The task is to locate the biaxial strain in the (111) plane for which the strain normal to the plane of Li2InNi (F-43m) equals 1.5 %, with a tolerance of 0.1 %. All runs use LDA in SIESTA. Because the runs were restricted to -2.4, -1.2, +1.2 and +2.4 %, intermediate settings are not considered here.

The search begins at +1.2 %, where the result is -0.6 %. As the result is too low and a crystal that is stretched in a plane usually gets thinner across it, the search moves to -1.2 %. That run gives 0.7 %.

Drawing a straight line through the two most recent results puts the target near -2.7 %. The closest setting that can be used, -2.4 %, yields 1.5 %. This lies within the tolerance, and the search ends.